The question is: what strain along [1-100] under uniaxial stress brings the volume per atom of SiGe (P3m1) to 21.208 Å³, to within 0.010 Å³? The calculations use Tersoff in LAMMPS 22 Jul 2025. Runs can be done at -1, -0.5, 0, +0.5 and +1 %, and at no other setting.

The first run, at 0 %, gives 21.275 Å³. At this point the result is too high. It is known that stretching a crystal usually gives it more volume. Applying this, the next setting is −1 %, and the run gives 21.156 Å³. The linear estimate from the last two runs is about −0.56 %. At −0.5 %, the nearest available setting, the result is 21.215 Å³. This result is within the tolerance, and the search ends after three runs.